Cu3Pt (Cu3Au type): density against pressure

At which pressure does the density of Cu3Pt (Cu3Au type) reach 12.63 g/cm³, to within 0.04 g/cm³? Calculations with PBE in Quantum ESPRESSO answer this. No setting other than 0, 3, 6, 9 and 12 GPa can be run.

The search begins at 6 GPa, which gives 12.80 g/cm³. The value so far is too high. Since pressure raises the density, the next setting is 3 GPa, on the side this points to. It gives 12.60 g/cm³. This is close enough, and the search ends. Interpolated between runs, the value would be exactly 12.63 g/cm³ at about 3.45 GPa.